**Search among crystals that contain aluminium for a chosen band gap on the k-point mesh**

This section describes a search among 11 crystals that contain aluminium for a band gap on the k-point mesh of 3.51 eV, within a tolerance of 0.10 eV. Each candidate was calculated in turn with PBE+U as implemented in VASP. A gap below 0.1 eV counts as zero.

Below, the candidates are listed together with their formation energy from earlier calculations.

| candidate | formation energy (eV/atom) |
|---|---|
| Na2AlCoF7 (Imma) | −3.18 |
| MnAlInO4 (Imma) | −2.47 |
| VAlAg2O4 (Imma) | −1.76 |
| GdAlRh (Pnma) | −0.85 |
| Ca2Al3NiO8 (P2_1) | −2.96 |
| AlGaCo4O7 (P6_3/mmc) | −1.81 |
| Al4NiO7 (Cmcm) | −3.01 |
| Gd3Zr2AlSn3 (P6_3/mcm) | −0.54 |
| SrV2Al2O7 (P1) | −2.88 |
| GdZnAlAu2 (Cmme) | −0.60 |
| Ca2AlCoO5 (Ima2) | −2.83 |

Among crystals that contain aluminium, a higher formation energy mostly goes with a smaller band gap on the k-point mesh, according to earlier results. This guides which candidate to try next.

1. The first candidate is AlGaCo4O7, whose band gap on the k-point mesh comes out as 1.06 eV.
2. Too low a value calls for a lower formation energy. The next candidate is Na2AlCoF7, at −3.18 eV/atom, and it gives 3.61 eV.

That matches the target of 3.51 eV, so this is the crystal sought, found after two runs.